So, for Ag4SO (P-43m): which share of Ag replaced by Cu brings its formation energy to −0.1873 eV/atom, to within 0.0080 eV/atom? We'll work it out with PBE, using the unnamed code. We can only run it at 0, 25, 50, 75 and 100 %, so those are the settings to pick from.

First try: 75 %, which gives −0.2367 eV/atom. We're under the target. To see which way things go, we try 100 %, and that gives −0.2514 eV/atom. That moved us away from the target. Next is 50 %, on the other side, giving −0.1896 eV/atom. This result meets the target within the tolerance, and with three runs made, we're finished.